Finding a target density among crystals of space group P3m1 that contain arsenic

Task: which of 14 crystals of space group P3m1 that contain arsenic has a density of 5.393 g/cm³, within 0.100 g/cm³? We calculate the density with PBEsol in VASP 6.6.1, one candidate at a time. For every candidate, the mean atomic mass is known in advance. Here it is.

```
candidate,mean atomic mass (u)
AlIn2Sb2As,95.84
Al3In3AsP5,54.60
AlGaIn4Sb2As4,91.60
Al5GaAs3N3,39.28
ZrTiAs2,72.23
Ga3As2P,65.00
Al3Ga3AsN5,36.26
Al2InBAs4,59.91
Al2AsN,35.72
Al2GaSbAs2,65.88
In8Sb3As4N,99.85
In6SbAs5,98.77
GaIn5As3N3,75.88
GaInAsN,68.37
```

Which candidate comes next? For crystals of space group P3m1 that contain arsenic, earlier results help. A higher mean atomic mass there mostly means a higher density.

The first candidate is Al2GaSbAs2. The calculation gives 4.392 g/cm³.

This is too low. So we pick a crystal with a higher mean atomic mass: AlGaIn4Sb2As4, with 91.60 u. It gives 5.340 g/cm³.

So this crystal is the one we wanted. We stop.